Search over pressure for a chosen density in HgTe (zinc blende)

This section records a search for the pressure that brings the density of HgTe (zinc blende) to 7.2 g/cm³, with a tolerance of 0.1 g/cm³. All runs use PBE in the unnamed plane-wave code. Calculations are available only at the following settings: -2, -1, 0, 0.9, 2.1, 4.5, 9, 15, 22.5 and 30 GPa.

The search begins at 0 GPa, which gives 7.4 g/cm³.

As the result to date is too high, and because pressure raises the density, the search moves to -1 GPa. This gives 7.2 g/cm³. This is within the tolerance, and the search ends after two runs.